The task is to determine at which biaxial strain in the (001) plane the mean nearest-neighbour distance of AlGa3In2N6 (Cm) comes to 1.949 Å within 0.002 Å. Each run is a PBEsol calculation in VASP 6.6.1. Only the settings -3, -1.5, 0, +1.5 and +3 % are open to calculation, so the search proceeds over this list alone.

At 0 %, the starting point, the result is 1.959 Å. At this stage the value is too high. It is known that stretching a crystal usually moves its atoms apart, and so the setting -3 % should bring the value closer to the target. The run gives 1.941 Å. If the last two results are joined by a straight line, the target falls at about -1.7 %. We calculate at -1.5 %, the available setting nearest to it, and get 1.950 Å. This falls within the tolerance, and with it the search ends after three runs in all.